### The density of GaB3Sb2As2 (P3m1) as a function of strain along [0001] under uniaxial stress

I sought the strain along [0001] under uniaxial stress at which the density of GaB3Sb2As2 (P3m1) comes to 5.70 g/cm³ with a tolerance of 0.01 g/cm³, running PBEsol calculations in VASP at several settings. The available data are limited to the settings -1.6, -0.8, 0, +0.8 and +1.6 %.

At -1.6 %, the starting point, the result is 5.80 g/cm³. The value so far is too high. Since stretching a crystal usually lowers its density, I move to 0 %, which gives 5.73 g/cm³.

Drawing a straight line through the two most recent points, I expect the target at about +0.69 %. The nearest setting I can use is +0.8 %, giving 5.70 g/cm³. That is close enough to 5.70 g/cm³, and the search is complete.